**Protocol: the biaxial strain in the (0001) plane needed for a target effective hole mass of Cs2O (R-3m)**

I want to find the biaxial strain in the (0001) plane at which Cs2O (R-3m) has an effective hole mass of 2.373 mₑ, within 0.005 mₑ. For this, I run r2SCAN calculations in VASP. I can run the calculations only at the following settings: -2.25, -1.5, -0.75 and 0 %.

Run 1 is at −2.25 %. It gives 2.341 mₑ. Because the starting setting was already at the edge of the range and its result was too low, the search can only move in one direction. I take −0.75 % and obtain 2.403 mₑ. A straight line through the last two runs reaches the target at about −1.48 %. The nearest available setting is −1.5 %, which gives 2.376 mₑ. With 2.376 mₑ at −1.5 %, the target of 2.373 mₑ is met. I needed three runs.